Screening films that contain titanium by ionisation energy

The aim is to find, among 9 films that contain titanium, a crystal whose ionisation energy is 6.31 eV within 0.10 eV. We use LDA in CP2K and calculate one candidate at a time. All calculations start from structures relaxed with PBE. The table below lists the band gap of each candidate, taken from earlier calculations.

| candidate | crystal structure | film | band gap (eV) |
|---|---|---|---|
| TiZnO3(0001) | R-3 | 18.8 Å | 3.02 |
| TiSiC2(10-10) | P6_3mc | 8.4 Å | 0.59 |
| MgTiO3(001) | C2/m | 11.8 Å | 2.28 |
| Ti3S2O4(001) | – | 9 Å, S at the surface | 0.54 |
| TiO2(001) | I4_1/amd | 14.6 Å | 1.28 |
| TiGeO4(100) | Cmmm | 13.0 Å | 1.43 |
| TiSnS4(110) | Imma | 10.2 Å | 0.73 |
| TiSnPb2O6(010) | Amm2 | 4.0 Å | 1.30 |
| ZrTiPb2O6(010) | Amm2 | 4.0 Å | 1.40 |

Earlier work on films that contain titanium shows that their ionisation energies mostly grow with their band gaps, so the band gap of a candidate is a fair guide to its ionisation energy.

For TiO2(001), the first candidate, the ionisation energy is 6.50 eV.

Too high, so we pick a smaller band gap. For TiSnS4(110), with 0.73 eV, we get 6.36 eV.

The search ends with TiSnS4(110), which gives 6.36 eV. This took two runs.